## Tuning the density of Al (fcc) by pressure

At which pressure does the density of Al (fcc) reach 2.845 g/cm³, within 0.010 g/cm³? We answer this with PBEsol calculations in VASP. The calculations can be set up for the following settings and no others: 0, 2.5, 5 and 10 GPa.

A first run at 0 GPa returns 2.769 g/cm³. The value so far is too low. Since pressure raises the density, the next run uses 2.5 GPa. It gives 2.848 g/cm³. The value is close enough to the target, so the search ends after two runs.